### Target lattice thermal conductivity at 300 K for CdS (wurtzite): search over shear strain between [0001] and [1-100]

The shear strain between [0001] and [1-100] is sought at which CdS (wurtzite) has a lattice thermal conductivity at 300 K of 11.76 W/(m K), to within 0.03 W/(m K). The lattice thermal conductivity at 300 K is calculated with PET-OMat-S+D3(BJ) using UPET 0.3.1. Runs can be performed at 0, +0.75, +1.5 and +2.25 %, and at no other setting.

The first run, at +1.5 %, gives 11.66 W/(m K). The value is too low. One run does not indicate the direction, so a second run follows at 0 %, giving 12.93 W/(m K). The runs at 0 % and +1.5 % enclose the target, so the next run is placed at +0.75 %, yielding 11.74 W/(m K). The deviation from the target is within the tolerance. The search therefore ends.